The search concerns Ga3In5O12 (P1): which biaxial strain in the (001) plane gives a band gap of 1.09 eV, within 0.01 eV? It is carried out with PBE in VASP. Only the settings -1, 0, +1 and +2 % can be used for runs.

At −1 %, the first result is 1.14 eV. An extreme setting was used first and produced a result above the target. Only one side of the range is left to search. 0 % gave 1.09 eV. With this, the target of 1.09 eV is matched within the tolerance. The search ends here.